**Selecting from crystals that contain niobium by volume per atom**

The task is to find, among 10 crystals that contain niobium, a crystal whose volume per atom is 10.499 Å³, within 0.200 Å³. Each candidate is calculated in turn with r2SCAN+D3(BJ)-ATM as implemented in the unnamed code. The following table gives the mean atomic mass, which is known for all candidates.

```
candidate  structure  mean atomic mass (u)
Nb4CN3         P-3m1                  53.2
HfTaNbC3        I4mm                  81.4
NbBr2O            C2                  67.2
Nb2CuIr         Pmm2                 110.4
RbKNb2O6         R3m                  40.6
NbGaO4          P2/c                  37.8
Zr4NbO10        Immm                  41.2
K2TaNbO6       Fm-3m                  44.8
TiNb4CN4         R3m                  48.8
LiNbO2      P6_3/mmc                  33.0
```

Earlier results for crystals that contain niobium show a tendency for the volume per atom to be larger when the mean atomic mass is higher. This is used to guide the selection.

1. For NbBr2O, the first candidate, the volume per atom comes out as 23.186 Å³.
2. This is too high, so a crystal with a lower mean atomic mass comes next: LiNbO2, whose mean atomic mass is 33.0 u. It gives 9.426 Å³.
3. A straight line through the last two results puts the target at a mean atomic mass of about 35.7 u. Of the crystals left, NbGaO4 comes nearest, with 37.8 u, and gives 10.548 Å³.

This crystal is therefore the one that was sought, and the search ends after three runs.